The aim is to find the pressure at which the volume per atom of SrMgZrHfO6 (Pmm2) equals 13.805 Å³ to within 0.040 Å³. Calculations were performed with PBEsol in VASP. Calculations are available only at 0, 2, 4 and 8 GPa.

The initial calculation at 0 GPa yields 14.002 Å³. Because pressure lowers the volume per atom and the present value is too high, setting 4 GPa was taken next. It gave 13.617 Å³.

Drawing a straight line through the last two points places the target at about 2.0 GPa. The run at 2 GPa, the nearest available setting, gives 13.803 Å³. The deviation from the target of 13.805 Å³ is within the tolerance, and the search ends after three runs.